**HfNiSn (half-Heusler): adjusting share of Hf replaced by Ti to reach a given mean nearest-neighbour distance**

Target: a mean nearest-neighbour distance of 2.5773 Å for HfNiSn (half-Heusler), to within 0.0040 Å, by varying the share of Hf replaced by Ti. Calculations were done with PBEsol in ABINIT 10.8.3. Calculations can only be run at the following settings: 0, 25, 50, 75 and 100 %.

The run at 75 % comes out at 2.5544 Å. The value is below the target. With only one point the direction is unclear, so a second run at 50 % was made, giving 2.5768 Å. That is within the tolerance of the target, so the search stops here.